# Tuning the mean nearest-neighbour distance of SiGeN2O (P2_1) through the biaxial strain in the (100) plane

To find the biaxial strain in the (100) plane at which SiGeN2O (P2_1) attains a mean nearest-neighbour distance of 1.7013 Å, within 0.0006 Å, we performed a series of PBE calculations with VASP 6.6.1. Since runs are possible only at -2, -1, 0, +1 and +2 %, the answer is restricted to these values.

At +1 %, the initial run gives 1.7102 Å. It is known that stretching a crystal usually moves its atoms apart. As the current result was too high, this pointed to 0 % as the next setting, and the run there gave 1.7069 Å. A straight line through the last two results reaches the target at about −1.7 %. The nearest available setting is −2 %, which gives 1.7014 Å. This value lies within the tolerance, so the search was complete after three runs.